We search 13 crystals of space group I4/mcm for a linear thermal expansion coefficient at 300 K of 26.4 ×10⁻⁶/K within 1.0 ×10⁻⁶/K, calculating each candidate separately with PBEsol in VASP. Each candidate already has a Debye temperature from earlier calculations. The table collects these values.

```json
[
  {"candidate": "Mn2B", "elastic Debye temperature (K)": 801.29},
  {"candidate": "InTlTe2", "elastic Debye temperature (K)": 150.70},
  {"candidate": "KAuF4", "elastic Debye temperature (K)": 182.55},
  {"candidate": "Hf2Si", "elastic Debye temperature (K)": 375.79},
  {"candidate": "Ni2B", "elastic Debye temperature (K)": 599.88},
  {"candidate": "BaZrO3", "elastic Debye temperature (K)": 479.16},
  {"candidate": "Ta2Co", "elastic Debye temperature (K)": 316.05},
  {"candidate": "Ta2Be", "elastic Debye temperature (K)": 385.83},
  {"candidate": "CsInSe2", "elastic Debye temperature (K)": 153.75},
  {"candidate": "KBrF4", "elastic Debye temperature (K)": 217.33},
  {"candidate": "KHF2", "elastic Debye temperature (K)": 346.73},
  {"candidate": "AlPt3", "elastic Debye temperature (K)": 307.92},
  {"candidate": "Al2Cu", "elastic Debye temperature (K)": 425.46}
]
```

The search draws on a trend from earlier results: crystals of space group I4/mcm with a higher Debye temperature mostly have a smaller linear thermal expansion coefficient at 300 K.

For AlPt3, the first candidate, the calculation yields 8.8 ×10⁻⁶/K. Too low, so we choose CsInSe2, whose Debye temperature is lower at 153.75 K. Its result is 26.9 ×10⁻⁶/K. The result falls within the tolerance of the target, so this crystal is the one sought, found after two runs.